# Matching a required band gap within a set of crystals that contain nitrogen

The objective was a band gap of 3.9 eV, within 0.2 eV, from one of 16 crystals that contain nitrogen. Candidates were calculated one after another in GPAW 26.7.0 with r2SCAN. Structural relaxation had been done separately, with rev-vdW-DF2.

Known values of the mean atomic mass for the candidates are tabulated below.

```
candidate         mean atomic mass (u)
BN (P6_3/mmc)                     12.4
B6AsN5 (P-62m)                    17.5
BN (Fmm2)                         12.4
Al2PN (P-6m2)                     24.7
Ga2NCl (Pmn2_1)                   47.2
AlB3As2N2 (Pmm2)                  29.7
BN (zinc blende)                  12.4
CuBiNF (P3m1)                     76.4
B6PN5 (R32)                       13.8
InBN2 (P-6m2)                     38.4
GaN (P6_3/mmc)                    41.9
BN (NiAs type)                    12.4
InBN2 (P-62m)                     38.4
AlB3PN3 (Imm2)                    16.6
Al2B2PN3 (Pmm2)                   18.6
Al2B2SbN3 (Pmm2)                  29.9
```

The choice was guided by earlier results for crystals that contain nitrogen, among which a higher mean atomic mass mostly went with a smaller band gap.

1. The initial candidate, AlB3PN3, yielded a band gap of 1.5 eV.
2. With the result too low, the search moved to a lower mean atomic mass: BN (P6_3/mmc) (12.4 u), which gave 4.1 eV.

This crystal matched the requirement, and the search ended after two runs.